Using PBEsol in the unnamed code, we go through 13 crystals that contain tantalum one at a time, looking for an electronic permittivity of 7.5 within 0.1. Here is the minimum direct gap for each candidate, taken from earlier calculations.

```
candidate              minimum direct gap (eV)
TaNbGa2O8 (P2)                             3.3
TaNbBi2O8 (P2)                             2.4
TaIrGe (half-Heusler)                      1.6
Sc2TaNbO8 (P2)                             3.7
ScTaPb2O6 (P2_1/c)                         2.6
TaNbAg2O6 (R-3)                            1.5
LaTaO4 (Cmc2_1)                            3.5
TaNbH2O6 (R-3)                             2.7
Y2TaNbO8 (C2)                              3.9
Ba2LaTaO6 (C2/m)                           3.7
TaCu3Se4 (P-43m)                           2.0
K2TaSbO6 (Fm-3m)                           2.7
TaInO4 (P2/c)                              3.8
```

For crystals that contain tantalum, earlier results suggest a simple rule: a larger minimum direct gap mostly means a lower electronic permittivity. We follow it here.

The first candidate, TaNbBi2O8, comes out at 6.7.

Since the result is below the target, we pick TaCu3Se4, with a smaller minimum direct gap of 2.0 eV. Result: 7.5.

That is within the tolerance, so the search is over.